**Searching crystals of space group Cm for a chosen formation energy**

The goal was to find, among 11 crystals of space group Cm, a crystal with a formation energy of -1.13 eV/atom, give or take 0.05 eV/atom. Candidates were calculated one by one with PBEsol in Quantum ESPRESSO. For each candidate, the mean atomic mass was known beforehand:

| candidate | mean atomic mass (u) |
|---|---|
| In4As3P | 89.38 |
| MgGe2SnN4 | 43.04 |
| Mg2SnSe2O2 | 51.04 |
| Ga5InSb6 | 99.50 |
| ScAlN2 | 24.99 |
| Sc4AlIn3N8 | 41.46 |
| Nb5Se3S | 81.50 |
| YGaIn4N6 | 58.50 |
| ZnCdO2 | 52.45 |
| Zn5CdO6 | 44.61 |
| ZnCoSe2 | 70.56 |

For crystals of space group Cm, earlier results suggested that a higher mean atomic mass usually meant a higher formation energy, so the search followed that lead.

The search began with YGaIn4N6, which gave -0.37 eV/atom. Too high, and the search moved to a lower mean atomic mass, choosing Sc4AlIn3N8 (41.46 u), which gave -1.11 eV/atom. The match was close enough to -1.13 eV/atom, and the search among the crystals ended with this one.